Setting the mean nearest-neighbour distance of Ca3WO6 (R-3) by adjusting the biaxial strain in the (0001) plane

Problem: find the biaxial strain in the (0001) plane for which the mean nearest-neighbour distance of Ca3WO6 (R-3) is 2.032 Å, within 0.001 Å. Method: calculations with PBEsol, carried out in Quantum ESPRESSO 7.5. Keep in mind that the crystal can be computed at -2, -1, 0, +1 and +2 % only.

Starting at 0 %, we obtain 2.038 Å.

It is known that stretching a crystal usually moves its atoms apart. Since the value so far is too high, this points the search toward -2 %, and that setting gives 2.025 Å.

From a straight line through the two latest points, the target should be near -0.9 %. At -1 %, the nearest possible setting, we get 2.033 Å.

This meets the target of 2.032 Å within the tolerance, and the search ends.